We look for a volume per atom of 20.449 Å³, within 0.500 Å³, among 9 crystals of space group I4/mmm that contain sulfur. Each candidate is calculated separately. The method is MACE-MPA-0, the program MACE.

For each candidate we already know the mean atomic mass:

| candidate | mean atomic mass (u) |
|---|---|
| Gd2CuS4 | 72.33 |
| Pb5Se4S | 138.39 |
| CaS2 | 34.73 |
| Pb4TeSe2S | 143.30 |
| SnPb2S3 | 104.88 |
| Bi2SO2 | 96.40 |
| Sc2SO2 | 30.79 |
| Ba2Hf2S5O | 80.79 |
| SrLi2Ta2S7 | 57.32 |

We choose the next candidate with a rule from earlier results. For crystals of space group I4/mmm that contain sulfur, the volume per atom is mostly larger when the mean atomic mass is higher.

We begin with Pb4TeSe2S and obtain 30.959 Å³.

This is too high. So we pick a crystal with a lower mean atomic mass: Gd2CuS4, with 72.33 u. It gives 20.501 Å³.

It is within the tolerance, so the search ends with this crystal.